**The search for a specified formation energy among crystals that contain aluminium**

The task is to find, among 13 crystals that contain aluminium, a crystal whose formation energy is -0.764 eV/atom, with a tolerance of 0.040 eV/atom. Each candidate is calculated in turn using PET-OMat-S in UPET.

The table below lists the mean nearest-neighbour distance of each candidate, taken from earlier calculations.

```
candidate     structure  mean nearest-neighbour distance (Å)
AlAu2            I4/mmm                                 2.75
Al5CoNi2PtRu       Amm2                                 2.51
Sc4AlIn2N7         Imm2                                 2.21
AlGa4In3Sb8          Pm                                 2.72
TaNbAl12W2         Pmmm                                 2.71
Al3In3Sb4As2         Cm                                 2.66
Al2Cu5Rh           R-3m                                 2.49
AlNi3             Fm-3m                                 2.45
MnAlNiPd           P4mm                                 2.54
LaY3Al8           I-42d                                 2.95
Y2Sc2AlN5            Cm                                 2.16
Al2NiCu             R3m                                 2.49
AlB2PN2              Cm                                 1.54
```

Earlier results for crystals that contain aluminium show that those with a larger mean nearest-neighbour distance mostly have a higher formation energy. This guides the choice of the next candidate. The search begins with Al2Cu5Rh, for which the calculation gives -0.234 eV/atom. That is too high, so the next candidate is a crystal with a smaller mean nearest-neighbour distance: Y2Sc2AlN5, whose mean nearest-neighbour distance is 2.16 Å. It gives -1.588 eV/atom. Assuming a straight line through the last two results gives an estimated mean nearest-neighbour distance of 2.36 Å. Of the candidates still open, AlNi3, with 2.45 Å, is closest. It gives -0.376 eV/atom. As the result lies above the target, the next choice is Sc4AlIn2N7, with a smaller mean nearest-neighbour distance of 2.21 Å. It gives -1.146 eV/atom. The search ends here without a match. Judging by the results so far and the rule that guided the search, the crystal sought should have a mean nearest-neighbour distance between 2.21 Å and 2.45 Å, yet none of the candidates still untried falls in that range. The closest result was that of Sc4AlIn2N7, at -1.146 eV/atom.